Which of these 15 crystals of three elements has a refractive index of 2.57, within 0.04? The refractive index is calculated for one candidate at a time with r2SCAN in the unnamed plane-wave code.

We have the band gap for all candidates from earlier calculations. They are listed here.

```
candidate           band gap (eV)
CaPbO3 (R-3)                  2.0
K2Na3F5 (I4/mmm)              6.7
Al3GaO6 (R-3)                 5.7
Ba3SrO4 (Pm-3m)               2.5
ScTa3O9 (Pnma)                3.2
LiAlS2 (P6_3/mmc)             2.4
In4Se5S (P1)                  1.6
SrZn2O3 (Immm)                1.9
SnSeS (I2_12_12_1)            2.0
Ca4ClF7 (Pm)                  6.6
SnSiO4 (Cmmm)                 3.0
ZnBeSe2 (R3m)                 2.9
Si3Ge3N8 (Pm)                 3.9
ZrSi5N8 (R-3m)                2.2
Cs2PtCl4 (P4/mmm)             2.4
```

Among crystals of three elements, a larger band gap has mostly gone with a lower refractive index in earlier results. That guides the choice here.

We start with Al3GaO6 and get 1.78.

The last result sits below the target. Next comes SrZn2O3, with its smaller band gap of 1.9 eV, and it gives 2.04.

Since the result is too low, we turn to In4Se5S, which has a smaller band gap (1.6 eV). It gives 2.54.

That matches 2.57 within the tolerance, so this is our crystal.